## Candidates among crystals of space group R-3c for a required formation energy

A formation energy of −1.026 eV/atom, to within 0.070 eV/atom, is sought among 11 crystals of space group R-3c. One candidate at a time is calculated with PBEsol in VASP. For each candidate, the volume per atom from earlier calculations is given in the table below.

```
candidate  volume per atom (Å³)
TaAl5                     16.00
Fe2O3                      8.47
ZrCdS3                    21.96
Hf3N2                     13.50
YGaO3                     10.93
LaGaO3                    11.70
LiPO3                     10.60
ScGaO3                    11.53
TaAgO3                    11.97
Ti3O2                     10.90
Na2Br3                    27.86
```

Among crystals of space group R-3c, those with a larger volume per atom have mostly been found to have a higher formation energy as well. The choice is guided accordingly. Starting with TaAgO3, the result is −2.049 eV/atom. Too low a value calls for a larger volume per atom, and ZrCdS3, with 21.96 Å³, is calculated next, yielding −1.063 eV/atom. The crystal looked for is thus identified, its result matching the target of −1.026 eV/atom.